**Screening crystals of space group R-3 for a chosen mean nearest-neighbour distance**

Here is a search problem. Which of these 14 crystals of space group R-3 has a mean nearest-neighbour distance of 1.8081 Å to within 0.0400 Å? We answer it with MACE at the MACE-MPA-0 level, one candidate after another. We already know the mean atomic mass of every candidate, as listed below.

```
candidate    mean atomic mass (u)
FeNiGe2O6                      36
FeNiSi2O6                      27
Lu2ScAlO6                      52
RbSn2As3O12                    41
HfZnO3                         58
MnGeO3                         35
FeNiC2O6                       23
Ge                             73
MgCdC2O6                       26
Co2Te3                        100
La2ZnSiO6                      47
LaMnO3                         48
NaTaO3                         50
Na2NbSbO6                      36
```

This trend holds for crystals of space group R-3 in earlier results: a higher mean atomic mass mostly comes with a larger mean nearest-neighbour distance. It helps us decide which candidate to try. First up is MgCdC2O6, with a result of 1.4844 Å. Since the result is too low, La2ZnSiO6 comes next. Its mean atomic mass of 47 u is higher. The calculation gives 1.9692 Å. Drawing a straight line through the last two points, we expect the target near a mean atomic mass of 40 u. The closest candidate left is RbSn2As3O12, at 41 u. Its result is 1.8219 Å. The result is close enough, so the search can stop here with this crystal.